### A screen of crystals of three elements for a chosen density

The aim is to find, among 13 crystals of three elements, a crystal with a density of 4.12 g/cm³, accepted within 0.20 g/cm³. Each candidate is calculated separately with PBEsol, using GPAW.

For all candidates, the mean atomic mass is available before the search begins. The values are as follows.

| candidate | structure | mean atomic mass (u) |
|---|---|---|
| Si4SnC5 | R3m | 29 |
| Cs2PtC2 | P-3m1 | 97 |
| Ni2Cu3Ag | Amm2 | 69 |
| Al2Pt9Ge | P-3m1 | 157 |
| Pb4Te3Se | C2/m | 161 |
| Si5Ge6C | P3m1 | 49 |
| InAuSe2 | P3m1 | 117 |
| ZrVSe4 | P4/mmm | 76 |
| LaNi3Cu2 | P6/mmm | 74 |
| Mn3Fe3Sn2 | P-6m2 | 71 |
| SrMgSi | P4/nmm | 47 |
| MgNbO3 | cubic perovskite | 33 |
| Zr3TiSi4 | Pm | 54 |

For crystals of three elements, earlier results indicate that the density is mostly higher where the mean atomic mass is higher. The search uses this to decide which candidate to try. The search begins with Cs2PtC2, which gives 5.72 g/cm³. Since the value is too high, a candidate with a lower mean atomic mass is chosen next. This is ZrVSe4, whose mean atomic mass is 76 u, and its result is 6.00 g/cm³. The value for ZrVSe4 went in the wrong direction, despite what the mean atomic mass suggested. The mean atomic mass alone does not fix the result, so the search carries on. To bring the value down, the next candidate should have a lower mean atomic mass. The choice is Zr3TiSi4, at 54 u, which gives 5.41 g/cm³. Because the value is too high, the search turns to MgNbO3, which has a lower mean atomic mass (33 u). The calculation gives 4.45 g/cm³. The last result exceeds the target, so Si4SnC5 is calculated next, with a lower mean atomic mass of 29 u. It gives 4.23 g/cm³. The search is complete after five runs, because this crystal matches the target within the tolerance.